Which of 14 point defects in crystals that contain thallium has a defect formation energy of 1.156 eV, within 0.100 eV? To find out, we calculate the defect formation energy with r2SCAN in the unnamed plane-wave code for one candidate after another. The table below lists the outward shift of the neighbours of each candidate, taken from earlier calculations.

```
candidate   crystal structure                                                     defect  mean outward shift of neighbours (Å)
Tl2Pt                  I4/mcm                        Tl-on-Pt antisite, cell of 24 atoms                                  0.11
LuTlSe2                  R-3m                               Se vacancy, cell of 27 atoms                                  0.16
Tl2Au                  I4/mcm                               Au vacancy, cell of 23 atoms                                 -0.09
TlCl                rock salt                               Cl vacancy, cell of 31 atoms                                 -0.12
TlCu2Te2               I4/mmm                               Cu vacancy, cell of 24 atoms                                 -0.03
Y2InTl5                I4/mmm  Tl vacancy (next to 2 In, 6 Tl and 4 Y), cell of 31 atoms                                 -0.07
TlPd3                  I4/mmm          Tl-on-Pd antisite (site 3 of 3), cell of 32 atoms                                  0.04
Tl2HgSiTe4              I-42m                               Hg vacancy, cell of 31 atoms                                  0.00
Tl2O                        –                         O vacancy, sheet, cell of 35 atoms                                 -0.01
CsKTl2O2                  P-1                                K vacancy, cell of 35 atoms                                  0.25
Tl3SbS3                   R3m                               Sb vacancy, cell of 27 atoms                                  1.08
Cr2Tl                  I4/mmm                        Tl-on-Cr antisite, cell of 27 atoms                                  0.23
RbTlTe                   Pnma                        Tl-on-Rb antisite, cell of 24 atoms                                 -0.05
Tl3AsSe3                  R3m                               Se vacancy, cell of 27 atoms                                 -0.15
```

Among point defects in crystals that contain thallium, a larger outward shift of the neighbours has mostly gone with a higher defect formation energy in earlier results. We use this to pick the next candidate.

We start with the Cu vacancy in TlCu2Te2. Its defect formation energy is 0.551 eV.

The value lies below the target. The next candidate, the Tl-on-Pt antisite in Tl2Pt, has a larger outward shift of the neighbours of 0.11 Å and yields 1.096 eV.

This is the crystal we were looking for, and the search ends here.